In this protocol the longitudinal speed of sound of 12 crystals of space group Amm2 is calculated one crystal after the other with PET-OMat-S in UPET 0.3.1 until one of them reaches 6.919 km/s within 0.100 km/s.

Earlier calculations provide the mean nearest-neighbour distance for every candidate, and these values are collected in the table below.

<table>
<tr><th>candidate</th><th>mean nearest-neighbour distance (Å)</th></tr>
<tr><td>Fe8Te6SeS</td><td>2.4182</td></tr>
<tr><td>ZrHf2Cr3N6</td><td>2.1036</td></tr>
<tr><td>CoCu</td><td>2.4686</td></tr>
<tr><td>TaW2CN2</td><td>2.1992</td></tr>
<tr><td>Si7Sn</td><td>2.3925</td></tr>
<tr><td>ZrNbCu2</td><td>2.6221</td></tr>
<tr><td>La2Ni4SiGe3</td><td>2.5162</td></tr>
<tr><td>TaNb4N5</td><td>2.2393</td></tr>
<tr><td>TaMnFe</td><td>2.4690</td></tr>
<tr><td>Al3Fe2Ni3</td><td>2.4542</td></tr>
<tr><td>Ni3Ru7</td><td>2.5804</td></tr>
<tr><td>TiPN3</td><td>1.7068</td></tr>
</table>

For crystals of space group Amm2, earlier results indicate that a larger mean nearest-neighbour distance mostly comes with a lower longitudinal speed of sound, so the next candidate is picked accordingly. The calculation for ZrNbCu2, the first candidate, yields 4.316 km/s. This is too low, so the next candidate should have a smaller mean nearest-neighbour distance. We choose TaNb4N5, whose mean nearest-neighbour distance is 2.2393 Å, and obtain 8.062 km/s. By a straight line through the last two results, the target lies near a mean nearest-neighbour distance of 2.3561 Å. Si7Sn comes closest among the rest (2.3925 Å) and gives 6.972 km/s. This crystal thus meets the target within the tolerance, which concludes the search after three runs.